Which strain along [110] under uniaxial stress gives BaSn2PbO6 (P4/mmm) a minimum direct gap of 3.564 eV, within 0.005 eV? Runs with HSE06@PBE in GPAW settle it. Atomic positions and cells were first relaxed with r2SCAN. The available settings are -1.6, -0.8, 0, +0.8 and +1.6 %, and no others can be run.

The first run, at +1.6 %, gives 3.398 eV. Starting at the extreme setting left a value that is too low. Every remaining setting lies on one side. The next run uses +0.8 % and gives 3.485 eV. The last two results, joined by a straight line, hit the target at about +0.07 %. A run at 0 %, the nearest setting, gives 3.566 eV. This meets the target of 3.564 eV within the tolerance, and the search ends after three runs.